I searched for the biaxial strain in the (10-10) plane at which the calculated strain normal to the plane of SiO2 (P6_222) equals -2.5 % within 0.2 %. All runs used PBEsol in GPAW 26.7.0. Only a fixed set of settings could be run, namely -2.4, -1.2, +1.2 and +2.4 %.

The starting point was +1.2 %, where the value came out as -1.3 %. It is known that a crystal that is stretched in a plane usually gets thinner across it. Because the current value was too high, this pointed to +2.4 % as the next setting, and the run there gave -2.5 %. Since this value lies within the tolerance, no further runs were needed, and the search took two runs in total.